For Cd4Hg4SeS7 (Pm), the question is which biaxial strain in the (001) plane yields a mean nearest-neighbour distance of 2.595 Å within 0.001 Å. Calculations with SevenNet-0, carried out in SevenNet, provide the answer. Calculations are available only at the following settings: -0.5, 0, +0.5 and +1 %.

The search opens with a run at +1 %, which gives 2.598 Å.

The current value is too high, and the physics offers a clear guide here: stretching a crystal usually moves its atoms apart. Following this, the search turns to +0.5 %, where the value is 2.595 Å. The value falls within the tolerance, and the search stops here, having used two runs.